I want to find which of 9 crystals of space group Fm-3m has a formation energy of −1.6954 eV/atom, within 0.0200 eV/atom. I calculate the formation energy one candidate at a time with PBE+D3(BJ) in SIESTA.

Below is the mean nearest-neighbour distance of each candidate, taken from earlier calculations.

| candidate | mean nearest-neighbour distance (Å) |
|---|---|
| Sr6SnPbO2 | 2.7771 |
| NaSr2ClO6 | 1.9653 |
| Ba2NaClO6 | 2.0174 |
| Cs2InAgBr6 | 2.9683 |
| Cs2AgBiI6 | 3.2500 |
| Cs2AgBiBr6 | 3.0569 |
| Cs2InAgCl6 | 2.8119 |
| Cs2InAgI6 | 3.2014 |
| Cs2InAgF6 | 2.3790 |

In earlier results for crystals of space group Fm-3m, the mean nearest-neighbour distance and the formation energy mostly rise together, with a larger mean nearest-neighbour distance usually meaning a higher formation energy. This guides my choice.

1. The first candidate is Cs2AgBiBr6, and its formation energy comes out as −1.4455 eV/atom.
2. The result is too high. Next is Sr6SnPbO2, whose mean nearest-neighbour distance is smaller at 2.7771 Å, and it gives −1.6921 eV/atom.

This is the crystal I was looking for.